Among 13 crystals of four elements, the search is for one with a formation energy of -2.602 eV/atom within 0.100 eV/atom, using PBEsol calculations in VASP, one candidate at a time.

Earlier calculations give the volume per atom of each candidate, as listed below.

| candidate | volume per atom (Å³) |
|---|---|
| Ba2CuTeSe6 (I4/m) | 27.576 |
| Ga3In2Sb4As (Cm) | 29.602 |
| Ca3NbVO8 (Cm) | 13.739 |
| SrCaMg4Sb4 (C2/m) | 28.809 |
| Fe2Ni2Pt3Rh (Cmmm) | 12.998 |
| ZrSi2GeO8 (C2/m) | 9.426 |
| CsKNb2O6 (R3m) | 13.760 |
| Sr2ZnTeO6 (C2/m) | 12.568 |
| AlGa2InO6 (Pm) | 11.071 |
| Ti2Ta2NbRu5 (P4/mmm) | 15.000 |
| Bi3SbTe5Se (Cm) | 32.239 |
| MgHfAl2O6 (Imm2) | 9.474 |
| NaLiCO3 (C2/m) | 10.768 |

Earlier results for crystals of four elements show that those with a larger volume per atom mostly have a higher formation energy, and this guides the choice. A first calculation, for Bi3SbTe5Se, yields a formation energy of -0.206 eV/atom. Since the result is above the target, the next candidate has a smaller volume per atom. The choice is Ca3NbVO8 (13.739 Å³), which gives -2.932 eV/atom. Linear estimation from the last two results suggests a volume per atom of about 15.979 Å³. With 15.000 Å³, Ti2Ta2NbRu5 is the nearest candidate left. It yields -0.468 eV/atom. With the result too high, CsKNb2O6 is chosen for its smaller volume per atom of 13.760 Å³. It yields -2.533 eV/atom. Here the search stops, since this crystal meets the target within the tolerance.